# Finding the right biaxial strain in the (001) plane for a chosen band gap in Al5GaN6 (Cm)

At which biaxial strain in the (001) plane does the band gap of Al5GaN6 (Cm) reach 3.730 eV, within 0.020 eV? Calculations with PBE in CP2K can answer this. Runs were possible at a fixed set of settings only. These were -2, -1, 0, +1 and +2 %.

The search begins at 0 %, with a result of 3.646 eV.

This falls short of the target. A single run cannot show the trend, so we test +1 %. It gives 3.536 eV.

A straight line through the last two runs hits the target at about −0.8 %. The nearest available setting is −1 %. It gives 3.727 eV.

This is close enough to the target of 3.730 eV. The search stops after three runs.